Calculations with MACE-MPA-0 in MACE 0.3.16, done for one candidate at a time, are used to find which of 11 crystals of two elements has a minimum optical phonon frequency of 175.66 cm⁻¹, within 5.00 cm⁻¹.

Earlier calculations give the following values of volume per atom for the candidates.

| candidate | structure | volume per atom (Å³) |
|---|---|---|
| Co3Au | Cu3Au type | 12.7 |
| GaPt7 | Fm-3m | 15.5 |
| CoSi | P2_13 | 10.7 |
| Ni3Pd | Cu3Au type | 12.1 |
| HgO2 | Pa-3 | 14.9 |
| CoAg | P4/nmm | 14.7 |
| ScGa3 | Cu3Au type | 17.6 |
| V3Co | Pm-3n | 12.4 |
| MgIn2 | I4/mmm | 24.7 |
| Ni4Re | I4/m | 11.7 |
| Pt4Ir | I4/m | 15.3 |

Guiding the choice is a trend seen in earlier results for crystals of two elements: a larger volume per atom mostly goes with a lower minimum optical phonon frequency.

Starting with Ni4Re, the calculation gives 165.06 cm⁻¹. The next candidate, CoSi, has a smaller volume per atom (10.7 Å³), as the last result was too low. It gives 175.79 cm⁻¹. The target of 175.66 cm⁻¹ is met within the tolerance by this crystal, and no further candidates are needed.